The share of Cl replaced by F at which KCl (rock salt) reaches a target longitudinal speed of sound

We sought the share of Cl replaced by F at which the longitudinal speed of sound of KCl (rock salt) reaches 4.434 km/s, within 0.040 km/s, using PBEsol calculations in Quantum ESPRESSO 7.5. Runs can be performed at 0, 25, 50, 75 and 100 %, and at no other setting.

The first run, at 25 %, gave 4.118 km/s. Since one run alone gives no direction and the value was too low, a second run followed at 0 %. It yielded 3.991 km/s. The last change moved away from the target. We therefore turned to 50 %, on the other side, and obtained 4.262 km/s. Drawing a straight line through the last two results gives about 82 % for the target. The closest setting available, 75 %, gave 4.457 km/s. This lies within the tolerance of the target value. No further runs are needed.